Using Quantum ESPRESSO 7.5 with PBEsol, candidates from 8 films with (11-20) faces are calculated one by one until the surface energy matches 0.88 J/m² within 0.06 J/m². Earlier calculations give the mean nearest-neighbour distance of each candidate, listed in the table below.

```
candidate	crystal structure	film	mean nearest-neighbour distance (Å)
Ca2N(11-20)	R-3m	10.7 Å	2.27
GaIn3P4(11-20)	R3m	6.1 Å	2.46
VSiC2(11-20)	P3m1	6.2 Å	1.84
AlBN2(11-20)	P3m1	10.0 Å	1.60
TiCrSb2(11-20)	P-3m1	4.0 Å	2.66
AlB2(11-20)	P6/mmm	9.0 Å	1.91
Al2PN(11-20)	P3m1	5.2 Å	1.97
AlAs(11-20)	wurtzite	18.0 Å	2.44
```

In earlier results for films with (11-20) faces, crystals with a larger mean nearest-neighbour distance mostly show a lower surface energy. That is the rule used here to select candidates.

First, AlAs(11-20) is calculated, giving 0.74 J/m². That is too low, so the next candidate should have a smaller mean nearest-neighbour distance: Ca2N(11-20), with 2.27 Å. It gives 0.88 J/m². The search among the candidates therefore ends with this crystal, whose result lies within the tolerance.